For BeS (zinc blende), we search for the isotropic strain that yields an energy above the undeformed crystal of 17 meV/atom, allowing a deviation of 2 meV/atom. Each trial is a calculation with r2SCAN in the unnamed plane-wave code. Runs can be made at -3, -2.5, -2, -1.5, -1 and -0.5 %, but not at values in between or beyond these.

We begin at -1.5 %, where the calculation yields 9 meV/atom.

The result up to this point is too low. It is known that the energy rises as the crystal is deformed further, so the setting has to be shifted accordingly, and with -2.5 % the calculation gives 26 meV/atom.

Because the target falls between the values found at -2.5 % and -1.5 %, we next try -2 %, which gives 17 meV/atom.

This lies within the tolerance of the target, so the search ends here.